Among 11 crystals that contain chlorine, I searched for the one whose formation energy is −1.31 eV/atom, with a tolerance of 0.06 eV/atom. I calculated the formation energy for each candidate in turn using PBE in Quantum ESPRESSO.

From earlier calculations, I already knew the volume per atom of each candidate. These values are listed here:

| candidate | structure | volume per atom (Å³) |
|---|---|---|
| CaCl2 | Pnnm | 29.0 |
| Ag4Br3Cl | Pm-3m | 24.3 |
| Cs2InSbBrCl5 | I4mm | 37.6 |
| CuAg3Br2Cl2 | R-3m | 22.0 |
| CsPbCl3 | Amm2 | 36.7 |
| Y2Ni3AsCl | R3m | 18.0 |
| LaCuNCl | R3m | 23.4 |
| CuCl | wurtzite | 19.9 |
| Cd2AsCl | R-3m | 24.7 |
| CsRbPtCl6 | F-43m | 31.2 |
| Cs4RbBr2Cl3 | P4/mmm | 38.1 |

Earlier results for crystals that contain chlorine show that those with a larger volume per atom mostly have a lower formation energy. I used this to guide my choice.

I started with CuAg3Br2Cl2, which gave −0.35 eV/atom. This was too high, so I chose a crystal with a larger volume per atom next: CsRbPtCl6, whose volume per atom is 31.2 Å³. It gave −1.31 eV/atom. This crystal matches the target of −1.31 eV/atom within the tolerance, which ended my search.